# Strain along [100] under uniaxial stress and the transverse strain of PdPt3Si2Ge2 (Pm): locating a target value

We want the transverse strain of PdPt3Si2Ge2 (Pm) to be 0.28 %, within 0.06 %. The question is which strain along [100] under uniaxial stress gives this. Calculations with PET-OMAD-S in UPET answer it. Calculations are available only at -1.6, -0.8, +0.8 and +1.6 %.

First, a run at +0.8 %. This gives -0.30 %. We have a value that is too low. It is known that a crystal that is stretched in one direction usually shrinks across it. This points to -1.6 % as the next setting. That run gives 0.64 %. By a linear estimate, the target is reached at about -0.68 %. We take -0.8 %, the nearest setting. The run gives 0.32 %. This meets the target of 0.28 % within the tolerance. The search took three runs.